We want to find the pressure at which RbNbF3 (cubic perovskite) has a change in volume per atom of -14.6 %, within 0.5 %. To find it, we use calculations with PBE, carried out in GPAW 26.7.0. Calculations are available only at the following settings: 4, 8, 12 and 16 GPa.

A first run at 8 GPa yields -8.7 %. Too high, then. One result alone does not show the direction, so the next run is at 4 GPa. The result is -4.9 %.

A linear estimate from the last two runs puts the target at about 14.2 GPa. The nearest setting we can use is 16 GPa, and it gives -14.4 %. That is close enough to -14.6 %, and the search stops after three runs.